## Share of P replaced by Sb required for a target volume per atom in Al3In3As2P4 (Cm)

The question was at which share of P replaced by Sb the volume per atom of Al3In3As2P4 (Cm) reached 24.87 Å³, within 0.30 Å³. It was answered with PBEsol calculations in VASP. Runs were available for 0, 25, 50, 75 and 100 %, and only for these.

Starting at 75 %, the calculation returned 27.85 Å³. Since the result was too high and a single run gave no direction, a second run followed at 100 %. The result was 29.54 Å³. A straight line through the last two runs reached the target at about 31 %. The nearest available setting was 25 %, which gave 25.05 Å³. Since this met the target within the tolerance, the search was complete after three runs.